Finding the biaxial strain in the (100) plane at which Zr3HfO8 (Pmm2) reaches a chosen volume per atom

Using VASP 6.6.1 with r2SCAN, several runs were made to find the biaxial strain in the (100) plane at which Zr3HfO8 (Pmm2) has a volume per atom of 11.478 Å³, allowing a difference of 0.020 Å³. Only a fixed set of settings is available for the runs, namely 0, +0.8, +1.6 and +2.4 %.

The search starts at 0 %, where the result is 11.213 Å³. At this stage the value is too low. Since stretching a crystal usually gives it more volume, the search moved to +1.6 %, and the calculation there gave 11.433 Å³. Since the last step was in the right direction but too small, the next run is made at +2.4 %. The value there is 11.544 Å³. In the end, no setting meets the tolerance. The target of 11.478 Å³ is bracketed by the neighbouring settings +1.6 % and +2.4 %, of which +1.6 % is closer, giving 11.433 Å³. If the result changes linearly between them, the target would be reached at about +1.92 %.